For SiGeSn2O8 (Cmm2), we search for the biaxial strain in the (001) plane that brings the volume per atom to 10.81 Å³ within 0.02 Å³. Each run is a PBE calculation in VASP. The choice is limited to -1, 0, +1 and +2 %. Runs at other settings are not possible.

The first run, at 0 %, gives 10.66 Å³. The result so far is too low, and stretching a crystal usually gives it more volume. On that basis the search continues with +1 %, which returns 10.81 Å³. This meets the target of 10.81 Å³ within the tolerance, so no further runs are needed.